The aim is to find which of 14 crystals that contain oxygen has a volume per atom of 11.35 Å³, within 0.10 Å³. The volume per atom is calculated with LDA in GPAW, one candidate at a time. The table lists each candidate together with its mean atomic mass, which is already known.

```
candidate           mean atomic mass (u)
TiNbPb2O6 (P4/mmm)                  65.1
NiWO4 (P2/c)                        51.1
ScAlO3 (R32)                        24.0
TiO2 (I4_1/amd)                     26.6
RbKPb2O3 (R-3m)                     83.9
Zr2GeSnO8 (Cmm2)                    41.8
KScTi2O6 (Fm-3m)                    27.6
CdO (rock salt)                     64.2
HfSiO4 (I-4m2)                      45.1
HgAs2O6 (P-31m)                     49.6
NaNbO2 (P6_3/mmc)                   37.0
HfTiO4 (P-4m2)                      48.4
LaLuSc2O6 (P-3m1)                   50.0
SrCaTaGaO6 (I-4)                    47.4
```

For crystals that contain oxygen, earlier results show a general trend: where the mean atomic mass is higher, the volume per atom is mostly larger. This trend guides the choice. The first candidate is LaLuSc2O6, whose volume per atom comes out as 13.45 Å³. Since the result is above the target, a crystal with a lower mean atomic mass is chosen next. This is NaNbO2, whose mean atomic mass is 37.0 u, and its result is 10.42 Å³. From the last two results, a linear estimate puts the target at a mean atomic mass of about 41.0 u. The best match among the remaining candidates is Zr2GeSnO8, with 41.8 u. It gives 11.39 Å³. Since this result is within the tolerance of the target value, the search among the candidates is complete.